**On the biaxial strain in the (100) plane required for a chosen in-plane stress in VCoO4 (Cmmm)**

The aim is to find the biaxial strain in the (100) plane that brings the in-plane stress of VCoO4 (Cmmm) to 5.508 GPa with a tolerance of 1.000 GPa. Calculations are carried out at the PET-MAD-S 1.6 level in UPET. No settings other than -2, -1, +1 and +2 % were included in the calculations.

The search begins at +2 %, where the value is 11.048 GPa.
The result to date is too high. It is established that more stretching needs more tensile stress, so the search continues with -1 %, for which a value of -6.576 GPa is obtained.
From a linear estimate through the last two points, the target should lie at roughly +1.1 %. At +1 %, the closest available setting, we obtain 6.003 GPa.
The result agrees with 5.508 GPa to within the tolerance, so the search ends here, after three runs in total.

The table below collects every run reported here, in the sequence in which it was performed.

```
strain (%)	in-plane stress (GPa)
2	11.048
-1	-6.576
1	6.003
```